The question here is what biaxial strain in the (001) plane brings the volume per atom of NiS (rock salt) to 13.229 Å³, within 0.020 Å³. Runs with revPBE in SIESTA are used to find it. The data set contains runs for -1, -0.5, 0, +0.5 and +1 %, and for no other settings.

At +1 %, the first calculation gives 13.614 Å³. The value so far is too high. Since stretching a crystal usually gives it more volume, the next run uses +0.5 %, which gives 13.511 Å³.

Drawing a straight line through the last two results puts the target near −0.87 %. The closest setting that can be used is −1 %, and it gives 13.224 Å³. Since this falls within the tolerance, the search is complete.